The aim of this part of the work was to locate the share of Ta replaced by Mo for which the density of states near the Fermi level of TaC (rock salt) equals 0.37 states/eV per atom within a tolerance of 0.01 states/eV per atom. The calculations were carried out with HSE06 in VASP 6.6.1. The structures entering the calculations were taken from an earlier relaxation with r2SCAN. Since runs are possible only at 0, 25, 50, 75 and 100 %, the answer is restricted to these values.

The first calculation, at 100 %, gives 0.47 states/eV per atom.

With the first run at the edge of the range giving too high a value, the search could continue in one direction only, and the run at 50 % then gave 0.37 states/eV per atom.

This value lies within the tolerance, so the search was complete after two runs.